The aim is to find, among 16 crystals that contain titanium, one with a formation energy of -2.475 eV/atom, within a tolerance of 0.090 eV/atom. The calculations use PBE in CP2K and are done one candidate at a time. We already have the mean nearest-neighbour distance of every candidate from earlier calculations. These values are:

```
candidate           mean nearest-neighbour distance (Å)
CaTi2PbO6 (Pmm2)                                   1.98
TiGa3N4 (Pm-3m)                                    2.16
Ti3CN2 (C2/c)                                      2.12
Sr2TiIrO6 (P4/mbm)                                 2.10
ZrTi4N5 (Immm)                                     2.13
SrTiTe3 (P6_3/mmc)                                 2.98
Sr2TiSnO6 (I4/m)                                   2.12
TiNiGe2 (Pmn2_1)                                   2.48
TiPO4 (Cmcm)                                       1.62
TiNbMo2 (P2/m)                                     2.74
Ti3VSi4Ge4 (Imm2)                                  2.66
Ti2VCN2 (I4/mmm)                                   2.09
TiNbSn2O6 (P4/mmm)                                 2.15
TiTa2MoSi8 (Pmm2)                                  2.52
ZrTiGe2 (P2/m)                                     2.68
Ti2CN (P-3m1)                                      2.13
```

We rely on a trend seen in earlier results for crystals that contain titanium. Those with a larger mean nearest-neighbour distance mostly have a higher formation energy.

First we calculate Ti2VCN2, which gives -1.319 eV/atom. The value is too high, which points to a smaller mean nearest-neighbour distance. The next choice, TiPO4 at 1.62 Å, yields -2.452 eV/atom. This is the crystal we were looking for, and the search ends here.